Which of the crystals that contain gallium has the wanted estimated Vickers hardness?

Which of 13 crystals that contain gallium has an estimated Vickers hardness of 6.49 GPa, within 0.10 GPa? The estimated Vickers hardness is calculated with PET-OMAD-S in UPET 0.3.1, one candidate at a time.

For each candidate, the bulk modulus was obtained in earlier calculations. The values are collected here.

| candidate | structure | bulk modulus (GPa) |
|---|---|---|
| GaB3P4 | P-43m | 136 |
| Ga5InAs4P2 | Pm | 66 |
| GaP | R-3m | 73 |
| AlGa3SbAs3 | Cm | 60 |
| Ga6Sb2AsP3 | C2 | 64 |
| Al4Ga3As2P5 | R3m | 77 |
| Al2Ga2InP5 | Imm2 | 77 |
| GaIn3AsN3 | Cm | 98 |
| GaInSb2 | Ima2 | 43 |
| AlGaIn2Sb2As2 | Cm | 51 |
| Al5Ga2As6P | Cm | 68 |
| GaIn3As2P2 | Pm | 61 |
| AlGaIn3Sb5 | Cm | 46 |

Among crystals that contain gallium, earlier results show that a higher bulk modulus mostly goes with a higher estimated Vickers hardness. We use this to choose the next candidate.

1. The first candidate is AlGaIn2Sb2As2, with an estimated Vickers hardness of 3.78 GPa.
2. Too low. A higher bulk modulus is needed, so GaP (73 GPa) is next, giving 6.43 GPa.

The search among the candidates therefore ends with this crystal, whose result lies within the tolerance.